Which thickness of a film with (110) faces gives AlCo (CsCl type) a mean nearest-neighbour distance of 2.4493 Å, within 0.0010 Å? We address this with MACE-MPA-0 calculations in MACE. Calculations are available only at 6, 10.1, 14.1 and 18.1 Å.

Our first run uses 6 Å and returns 2.4275 Å. A value that is too low results from the first, extreme setting. Only the settings on one side stay in play. 10.1 Å follows and gives 2.4356 Å. The direction is correct and the distance is not yet sufficient. A run at 14.1 Å returns 2.4435 Å. The last step went the right way but not far enough. We continue to 18.1 Å. It gives 2.4489 Å. This is within the tolerance, so no further run is needed.